## The lattice parameter b of GaInAs2 (Cm) as a function of share of In replaced by Al

We searched for the share of In replaced by Al that brings the lattice parameter b of GaInAs2 (Cm) to 4.133 Å within 0.009 Å, calculating each setting with PBEsol in VASP. The available runs are restricted to 0, 33.3, 66.7 and 100 %, and intermediate settings were not computed.

Starting at 0 %, we obtain 4.155 Å. With the first run at an extreme setting giving too high a value, there was only one way to go, and 66.7 % was run next, giving 4.061 Å. With the target between the values at 0 % and 66.7 %, we tried 33.3 %, between the two, which yields 4.109 Å. Between the neighbouring settings 0 % and 33.3 % the result crosses the target of 4.133 Å, but neither lies within the tolerance, so no available setting fits. Of the two, 0 % comes closest with 4.155 Å, and a linear estimate puts the target at about 16 %.